### Crystals that contain sulfur selected by their minimum direct gap

We ask which of 15 crystals that contain sulfur has a minimum direct gap of 1.74 eV, within 0.10 eV. The minimum direct gap is calculated with r2SCAN in GPAW, one candidate at a time. For each candidate, the table below lists the formation energy obtained in earlier calculations.

```
candidate            formation energy (eV/atom)
Pb2SeS (R-3m)                            -0.676
Rb2S (antifluorite)                      -1.233
Cd3SeS2 (Cmc2_1)                         -0.798
Cu3AsS4 (Pmn2_1)                         -0.301
InCdS2Cl (P2/m)                          -0.774
Pb4SeS3 (C2/m)                           -0.679
Nb2Pd3S8 (Pbam)                          -0.849
SrMgS2 (P4/mmm)                          -1.887
ZrTiS4 (P-4m2)                           -1.361
Sn4Pb2Se5S (Cm)                          -0.493
BeCd2SeS2 (P3m1)                         -0.775
Mg3Se2S (P3m1)                           -1.527
RbYS2 (R-3m)                             -2.199
Tl3AsSe2S (Cm)                           -0.383
Pb4TeSeS2 (Pmmm)                         -0.585
```

Earlier results give a useful pointer here: among crystals that contain sulfur, those with a higher formation energy tend, in most cases, to have a smaller minimum direct gap.

The first candidate is Cu3AsS4, and its minimum direct gap comes out as 0.18 eV. This is too low, so a crystal with a lower formation energy is chosen next: Rb2S, with a formation energy of -1.233 eV/atom. It gives 2.75 eV. Drawing a straight line through the two most recent results, the target corresponds to a formation energy of roughly -0.867 eV/atom. Of the candidates left, Nb2Pd3S8 (-0.849 eV/atom) is nearest, and its result is 0.98 eV. After three runs, the search closes without finding the crystal it was looking for. Judging from the results and the guiding rule, that crystal should have a formation energy somewhere between -1.233 eV/atom and -0.849 eV/atom, yet no remaining candidate lies in this interval. The nearest value obtained was 0.98 eV, for Nb2Pd3S8.